The question is at which share of N replaced by As the longitudinal speed of sound of BN (zinc blende) reaches 16.054 km/s, within 0.400 km/s. Calculations with PBEsol in VASP 6.6.1 answer it. No runs can be made at settings other than 0, 25, 50, 75 and 100 %.

At 100 %, the first run gives 7.721 km/s.

Step one took the extreme setting. The value came out too low. This leaves settings on a single side. 50 % is chosen next. The result is 9.526 km/s.

Moving on in the same direction, the next run is at 25 %. The result is 11.627 km/s.

The target is still ahead in the same direction. The run at 0 % gives 16.056 km/s.

With 16.056 km/s, the run at 0 % matches the target of 16.054 km/s. No further runs are needed.